### Pressure needed for the target minimum direct gap of GeO2 (rutile)

We look for the pressure at which GeO2 (rutile) has a minimum direct gap of 2.57 eV, within 0.04 eV. All runs use r2SCAN+D3(BJ)-ATM in the unnamed plane-wave code. At present, runs can be done only at 0, 5, 10 and 15 GPa.

The first result, at 5 GPa, is 2.83 eV. The value is too high. With one run the direction is unknown, so we try 15 GPa, which gives 3.29 eV. A straight line through the last two runs reaches the target at about −0.7 GPa. The nearest available setting, 0 GPa, gives 2.58 eV. This is close enough to the target, and the search ends after three runs.